Target band gap of NaRhO2 (R-3m) and the biaxial strain in the (0001) plane that yields it

We search for the biaxial strain in the (0001) plane at which the band gap of NaRhO2 (R-3m) reaches 0.94 eV within 0.01 eV, using PBEsol calculations in VASP. The available settings are limited to 0, +1, +2 and +3 %.

The first run, at +2 %, gives 1.03 eV. The value exceeds the target. To find the direction, we run a second calculation at +3 %, which gives 0.94 eV. The search therefore ends after two runs, since the result falls within the tolerance.